The maximum atomic spin moment of NaMnPO4 (Pnma) should reach 4.118 μB within 0.008 μB. The biaxial strain in the (010) plane is varied to find the point. Method: PBEsol, program: Quantum ESPRESSO 7.5. The available settings are -3, -1.5, 0, +1.5 and +3 %. No others can be run.

At -1.5 %, the first calculation gives 4.028 μB.

Below target. With one point the trend is unknown, so +1.5 % is tried next. Result: 4.113 μB. This is close enough. The search is complete after two runs.